# Search among elemental crystals by transverse speed of sound

Which of 13 elemental crystals has a transverse speed of sound of 12.23 km/s, within 0.20 km/s? The transverse speed of sound is calculated for one candidate at a time with PET-OMat-S in UPET. From earlier calculations, the mean nearest-neighbour distance of every candidate is already known, as listed below.

| candidate | structure | mean nearest-neighbour distance (Å) |
|---|---|---|
| Y | hcp | 3.537 |
| Rb | hcp | 5.047 |
| Fe | fcc | 2.445 |
| Sn | I4/mmm | 3.332 |
| C | P6_3/mmc | 1.544 |
| Re | hcp | 2.755 |
| Ni | hcp | 2.476 |
| Sn | P6_3/mmc | 2.879 |
| Cu | fcc | 2.554 |
| La | fcc | 3.728 |
| Tl | bcc | 3.442 |
| Si | diamond | 2.367 |
| Zr | fcc | 3.201 |

Among elemental crystals, a larger mean nearest-neighbour distance has mostly gone with a lower transverse speed of sound in earlier results, and the search uses this as a guide.

Starting with Y, the calculation gives 2.03 km/s. The next candidate, Si, has a smaller mean nearest-neighbour distance (2.367 Å), as the last result was too low. It gives 5.11 km/s. This is too low, so a crystal with a smaller mean nearest-neighbour distance comes next: C, whose mean nearest-neighbour distance is 1.544 Å. It gives 12.21 km/s. The target of 12.23 km/s is met within the tolerance by this crystal, and no further candidates are needed.